Suppose a bulk modulus of 46.9 GPa is required, within 2.0 GPa. Which of 11 crystals that contain lead provides it? We calculate candidates one at a time, using VASP with PBEsol. The volume per atom of each candidate is known from earlier calculations and is listed in the table below.

\begin{tabular}{lrr}
\hline
candidate & structure & volume per atom (Å³) \\
\hline
Si5Pb & P3m1 & 22.687 \\
SiPb & zinc blende & 29.632 \\
CaPbTe2 & P4/mmm & 32.615 \\
Cs2CdPbCl6 & Fm-3m & 31.632 \\
AlPb3 & Cu3Au type & 27.578 \\
Mg4SiPbO8 & F-43m & 10.762 \\
LiRuPb2 & Heusler & 18.774 \\
MgPbS2 & P4/mmm & 22.240 \\
Cs2CdPbBr6 & Fm-3m & 36.525 \\
Li2InPb & Heusler & 20.117 \\
Mg10CdPb & P-62m & 22.529 \\
\hline
\end{tabular}

To guide the choice, we use a trend from earlier results for crystals that contain lead: those with a larger volume per atom mostly have a lower bulk modulus. Starting with LiRuPb2, the calculation gives a bulk modulus of 90.1 GPa. To bring the result down, the search picks a crystal with a larger volume per atom: AlPb3 (27.578 Å³). It gives 47.7 GPa. This is the crystal we were looking for, so the search ends.